The aim is to identify the biaxial strain in the (0001) plane for which the density of ZnSiO3 (R32) equals 4.951 g/cm³ to within 0.010 g/cm³. This is addressed by calculations with VASP at the PBE level. Runs can be carried out at -1, 0, +1 and +2 % and at no other settings.

At +1 %, a value of 5.032 g/cm³ is obtained. It is known that stretching a crystal usually lowers its density. With the value so far too high, +2 % was therefore calculated next, giving 4.955 g/cm³. This result meets the target within the tolerance. The search was accordingly concluded, two runs having been made in all.